Question: at which biaxial strain in the (001) plane does the mean nearest-neighbour distance of Si5GeN8 (Pm) reach 1.753 Å, within 0.002 Å? Calculations with MACE-MPA-0 in MACE 0.3.16 are used to answer it. Only the following settings can be checked: -3, -1.5, 0, +1.5 and +3 %.

Starting at 0 % yields 1.747 Å. Current result: too low. It is known that stretching a crystal usually moves its atoms apart. That points to +1.5 %, which gives 1.754 Å. That is within tolerance of the target, so the search stops here. For reference, interpolation gives about +1.29 % as the setting for exactly 1.753 Å.